# Search over biaxial strain in the (0001) plane for a set strain normal to the plane of SiC2 (P-3m1)

Search for the biaxial strain in the (0001) plane that brings the strain normal to the plane of SiC2 (P-3m1) to 0.322 %, within 0.070 %, using Tersoff calculations in LAMMPS 22 Jul 2025. Calculations are limited to the settings -1, -0.5, +0.5 and +1 %.

Run 1, at +0.5 %, gives -0.263 %. The result is too low, and a crystal that is stretched in a plane usually gets thinner across it. Moved to -1 % accordingly, which gives 0.852 %. The last two runs, joined by a straight line, meet the target at roughly -0.29 %. Using -0.5 %, the nearest available, gives 0.357 %. Inside the tolerance, so search finished. Total: three runs.

Summary of the runs above, earliest first.

| strain (%) | normal strain (%) |
|---|---|
| 0.5 | -0.263 |
| -1 | 0.852 |
| -0.5 | 0.357 |